Which of 9 sheets that contain tantalum has an energy above the bulk of 0.439 J/m², within 0.006 J/m²? The energy above the bulk is calculated with PBE+D3(BJ) in the unnamed code, one candidate at a time.

Earlier calculations give the following layer spacing for each of the candidates.

| candidate | form | layer spacing (Å) |
|---|---|---|
| Ta2PdSe3S3 | 2 layers | 5.908 |
| TaRhTe4 | 2 layers | 6.476 |
| TaNbWS6 | 2 layers | 5.951 |
| TaSnS4 | 2 layers | 5.662 |
| TaBiS4 | 4 layers | 5.840 |
| TaNbWSe4S2 | 2 layers | 6.230 |
| TaAsCl | 3 layers | 6.954 |
| TaSnSe4 | 3 layers | 5.939 |
| HfTaSe3S | 2 layers | 6.038 |

Earlier results for sheets that contain tantalum show that those with a larger layer spacing mostly have a higher energy above the bulk. This guides the choice of the next candidate.

For the first candidate, TaNbWSe4S2, the calculated energy above the bulk is 0.597 J/m². This is above the target, and TaSnS4 is chosen next for its smaller layer spacing of 5.662 Å. It yields 0.429 J/m². The last two results, joined by a straight line, point to a layer spacing of about 5.696 Å. Running TaBiS4 (5.840 Å), the nearest remaining, gives 0.442 J/m². With this, the search has found the crystal it was looking for after three runs.